Using the unnamed code at the PBE+D3(BJ)-ATM level, we searched for the biaxial strain in the (0001) plane giving LiAg3 (P6_3/mmc) a density of 8.348 g/cm³, within 0.010 g/cm³. The settings open to us are limited to 0, +1, +2 and +3 %.

A first calculation at 0 % yields 8.441 g/cm³. Stretching a crystal usually lowers its density, as is well established. With the value too high, the search moves to +2 % and obtains 8.264 g/cm³. The last two points, joined by a straight line, meet the target at about +1.1 %. We used +1 %, the nearest setting, which gives 8.354 g/cm³. That falls within the tolerance, which ends the search after three runs.